For NbC (rock salt), which share of C replaced by N brings the volume per atom to 11.15 Å³, within 0.02 Å³? We calculate it with PET-OMat-S, using UPET. The settings we can actually compute are 0, 25, 50, 75 and 100 %, and no others.

We start at 25 % and get 11.34 Å³. That is too high. One run does not tell us which way to go, so we try 0 % next and get 11.43 Å³. Drawing a line through the last two points puts the target near 78 %. We take 75 %, the closest option, and get 11.15 Å³. That lands within the tolerance around the target 11.15 Å³, and we stop.

For reference, the table collects all runs from above in the order they were carried out.

```
share replaced (%)  volume per atom (Å³)
25                                 11.34
0                                  11.43
75                                 11.15
```